Share of Si replaced by Ge and the density of Ti3Co2NiSi3 (Amm2)

The goal is the share of Si replaced by Ge at which Ti3Co2NiSi3 (Amm2) has a density of 6.211 g/cm³, to within 0.070 g/cm³. Runs use PBE in the unnamed plane-wave code. Runs are restricted to 0, 33.3, 66.7 and 100 %, and no other settings can be requested.

A first run at 66.7 % yields 6.691 g/cm³. That is too high, and one run does not show which way to go, so a second run is made at 0 %. It gives 5.718 g/cm³. A straight line through the two latest runs hits the target near 34 %, so the next run is at 33.3 %. It gives 6.227 g/cm³. This matches the target of 6.211 g/cm³ within tolerance. The search stops after three runs.